Calculations with PET-OMAD-S in UPET 0.3.1 were used to find the strain along [100] under uniaxial stress at which VNi2 (Immm) attains a volume per atom of 11.02 Å³, within 0.01 Å³. Runs are restricted to the settings -2, -1, 0, +1 and +2 %.

A first run was made at 0 % and gave 10.98 Å³. The result up to this point was too low. This, together with the fact that stretching a crystal usually gives it more volume, led to +2 % being calculated next, and 11.05 Å³ was obtained. By a linear estimate, the target is reached at about +1.1 %. The run at the nearest setting, +1 %, yielded 11.02 Å³. The target of 11.02 Å³ was thus met within the tolerance, and no further runs were made.